The strain along [11-20] under uniaxial stress that brings the mean nearest-neighbour distance of SiGe2 (P3m1) to 2.399 Å ± 0.002 Å is sought, using r2SCAN in VASP. The available settings are limited to -2, -1, 0, +1 and +2 %. No other values can be run.

The first run, at 0 %, gives 2.411 Å.

The current value is too high, and stretching a crystal usually moves its atoms apart. The search therefore moves to -1 %. The result there is 2.404 Å.

A straight-line estimate gives about -1.7 %. The nearest setting, -2 %, yields 2.396 Å.

Look at -2 % and -1 %. No other setting lies between them. The target of 2.399 Å falls between their results. But both results miss the tolerance. So the search ends with -2 % as the closest, at 2.396 Å. Drawing a straight line between the two results gives about -1.6 %.

Below, the runs appear in the order in which they were made, with their results.

| strain (%) | mean nearest-neighbour distance (Å) |
|---|---|
| 0 | 2.411 |
| -1 | 2.404 |
| -2 | 2.396 |